Among 11 crystals that contain tungsten, one is sought whose mean nearest-neighbour distance equals 1.904 Å within 0.030 Å. The candidates are calculated one after the other with LDA in SIESTA.

Already known for all candidates is the mean atomic mass, listed in the table below.

```
candidate        mean atomic mass (u)
Ta2CuW (P4/mmm)                 152.3
Ta3W (Fm-3m)                    181.7
V3W (Fm-3m)                      84.2
PtW (P4/mmm)                    189.5
BaSrW2O8 (I-4)                   60.1
WMoN2 (P-6m2)                    77.0
CoPtW2 (Pmm2)                   155.4
PdWGe2 (P2_1)                   108.9
TiWO4 (Cmmm)                     49.3
W4TeSe4S3 (Cm)                  106.3
W7Mo (P-4m2)                    172.9
```

Earlier results for crystals that contain tungsten show that those with a higher mean atomic mass mostly have a larger mean nearest-neighbour distance. This guides the choice of candidates.

Starting with Ta3W, the calculated mean nearest-neighbour distance is 2.786 Å. To lower the result, the search moves to a lower mean atomic mass: BaSrW2O8, with 60.1 u, gives 1.924 Å. The search is thus complete: this crystal meets the requirement within the tolerance.